Our goal here: a density of 4.746 g/cm³ for InP (zinc blende), within 0.006 g/cm³, by choosing the right strain along [111] under uniaxial stress. All runs are done with SevenNet-l3i5+D3(BJ) in SevenNet. You can pick from -2.4, -1.2, 0, +1.2 and +2.4 %, and no other settings are possible for the runs.

At 0 %, our first calculation gives 4.730 g/cm³. We know that stretching a crystal usually lowers its density. With the current value too low, that points towards −1.2 %, and the run there gives 4.759 g/cm³. Here the search runs out of settings. 4.746 g/cm³ lies between what −1.2 % and 0 % give, but both results are outside the tolerance. The nearer one comes from −1.2 %, with 4.759 g/cm³. A straight line between the two results suggests about −0.7 % as the setting that would reach the target.